The question is which of 9 films that contain calcium has an ionisation energy of 4.734 eV, to within 0.090 eV. The ionisation energy is calculated for one candidate at a time with VASP 6.6.1 at the LDA level. The calculations start from structures that had been relaxed with PBE. For each candidate the band gap has been computed before, and the results are set out here.

```
candidate         crystal structure                     film  band gap (eV)
Ca3Pb2Br10(001)                   –  11 Å, Pb at the surface          2.912
Ca3BN3(110)                  P4/mmm                   10.1 Å          0.720
Sr2Ca3Br10(001)                   –  11 Å, Sr at the surface          3.896
CaBr2(001)                        –  11 Å, Ca at the surface          3.995
CaMg2BiAs(11-20)                  –  10 Å, As at the surface          0.590
KCaCO3F(11-20)                P-6m2                   10.3 Å          3.894
CaAl2GaAs(11-20)               P3m1                    4.2 Å          0.640
CaMg2Bi2(11-20)               P-3m1                    4.8 Å          1.211
Ca3Sn2Br10(001)                   –  11 Å, Sn at the surface          2.801
```

Earlier results for films that contain calcium show that those with a larger band gap mostly have a higher ionisation energy, and this guides the choice of candidate.

The first candidate is CaMg2BiAs(11-20), whose ionisation energy comes out at 4.122 eV.

The next candidate, CaMg2Bi2(11-20), has a larger band gap, namely 1.211 eV, since the last result was too low. Its value is 4.768 eV.

This is the crystal that was looked for, and no further candidates need be examined.